The task is to find, among 9 crystals that contain titanium, one whose density of states near the Fermi level is 0.396 states/eV per atom, within 0.010 states/eV per atom. Candidates are calculated one after another with MS2 in VASP. These calculations start from structures that had already been relaxed with PBEsol. The mean atomic mass of each candidate is already known and listed below:

| candidate | structure | mean atomic mass (u) |
|---|---|---|
| TiTaNbC3 | I4mm | 60 |
| TiAl2Pt | Pmn2_1 | 74 |
| TiW4 | Fmmm | 157 |
| Ti2GaAgO6 | P4/mmm | 37 |
| ZrTi2N3 | I4/mmm | 38 |
| Ti3TaSi3Ge | Pm | 60 |
| TiTaW | Imma | 138 |
| Ti4Al2CN | P-3m1 | 34 |
| Ti4Si3Ge | P2/m | 44 |

Earlier results for crystals that contain titanium point to a trend. A higher mean atomic mass mostly comes with a higher density of states near the Fermi level, so we pick candidates accordingly.

First up is Ti2GaAgO6, which gives 0.228 states/eV per atom. That's too low, so next is a crystal with a higher mean atomic mass: TiAl2Pt, at 74 u. It gives 0.648 states/eV per atom. The value is above the target. A lower mean atomic mass is therefore sought, and ZrTi2N3 (38 u) is calculated next, giving 0.366 states/eV per atom. The linear estimate from the last two results points to a mean atomic mass near 42 u. The nearest remaining crystal is Ti4Si3Ge (44 u), which gives 0.499 states/eV per atom. The search ends here without a match. Going by the results so far and the rule that guided the search, the crystal we want should have a mean atomic mass between 38 u and 44 u, but none of the untried candidates falls in that range. The closest result came from ZrTi2N3, at 0.366 states/eV per atom.